## TaC (rock salt): finding the pressure that gives the wanted shortest interatomic distance

Which pressure brings the shortest interatomic distance of TaC (rock salt) to 2.193 Å, give or take 0.003 Å? The calculations below, done with PBE in the unnamed code, settle it. Keep in mind that calculations could only be done for -2, -1, 0, 0.9, 4.5, 9, 15, 22.5 and 30 GPa.

Starting at 0 GPa, the result is 2.238 Å. Here the physics helps: pressure usually brings the atoms closer together. With the current value too high, the search moves to 9 GPa, giving 2.218 Å. Drawing a straight line through the last two points puts the target near 20.25 GPa. At 22.5 GPa, the closest setting available, the result is 2.193 Å. Close enough: the result is within tolerance, and three runs were needed in total.

The full list of runs, kept in the order they were carried out, is below.

| pressure (GPa) | shortest distance (Å) |
|---|---|
| 0 | 2.238 |
| 9 | 2.218 |
| 22.5 | 2.193 |